Using CP2K at the rev-vdW-DF2 level, I search for the pressure that brings the lattice parameter c of HfSnSe4 (P-3m1) to 11.49 Å, with a tolerance of 0.05 Å. For this question I was limited to 0, 1.5, 3 and 6 GPa.

My first run, at 0 GPa, gives 12.44 Å.

At this point my result was too high. It is known that pressure usually shortens the lattice parameters, so the next setting I chose was 1.5 GPa, and it yielded 12.08 Å.

A straight line through the last two runs reaches the target at about 4.0 GPa. The nearest available setting is 3 GPa, which gives 11.84 Å.

The last two runs, joined by a straight line, put the target at roughly 5.2 GPa. At 6 GPa, the nearest available setting, I find 11.51 Å.

The result agrees with 11.49 Å within the tolerance, which concluded the search. In total I made four runs.